### Setting the bulk modulus of Cd3HgTe3S (R3m) by share of Te replaced by Se

Task: find the share of Te replaced by Se at which the bulk modulus of Cd3HgTe3S (R3m) reaches 51.31 GPa, within 0.80 GPa. Calculations use PET-OMat-S+D3(BJ) in UPET. We can run at 0, 33.3, 66.7 and 100 % and at no other setting.

First run, at 66.7 %: 45.92 GPa. The value is below target. To find the direction, we run at 0 %. Result: 35.99 GPa. Wrong direction. We move to the other side, to 100 %. Result: 51.28 GPa. The target was 51.31 GPa. This result is within the tolerance, so the search stops.